# Determining the pressure that yields a target lattice parameter b in H4C5 (P2_1/c)

The aim is to determine the pressure at which the lattice parameter b of H4C5 (P2_1/c) reaches 5.846 Å to within 0.010 Å. The question is addressed through calculations with r2SCAN+D3(BJ) in the unnamed plane-wave code. Runs were possible at 0, 0.5, 1 and 1.5 GPa only, and the discussion below is confined to these settings.

At 0 GPa, the initial calculation yields a value of 5.871 Å. At 0.5 GPa, the calculation gives 5.801 Å. This setting was selected because the preceding value was too high and because pressure usually shortens the lattice parameters. The search ends without a setting that meets the tolerance. The settings 0 GPa and 0.5 GPa are adjacent, and their results enclose the target of 5.846 Å, but both lie outside the permitted deviation. The closest result is that of 0 GPa, namely 5.871 Å. Interpolating linearly between the two gives an estimate of about 0.18 GPa.